Finding the pressure at which LaAgO2 (R-3m) reaches a target volume per atom

Target: a volume per atom of 18.09 Å³ for LaAgO2 (R-3m), with a tolerance of 0.08 Å³. We vary the pressure and calculate each case with PBEsol in VASP 6.6.1. Any run has to use one of 0, 2.5, 5 and 10 GPa. Settings in between are not available.

We start at 0 GPa and get 18.91 Å³.

We are too high at the moment. We know that pressure lowers the volume per atom. That points to 5 GPa, which gives 18.08 Å³.

That is inside the tolerance. No further runs are needed.

Between the runs, a setting of about 4.94 GPa would hit 18.09 Å³ exactly.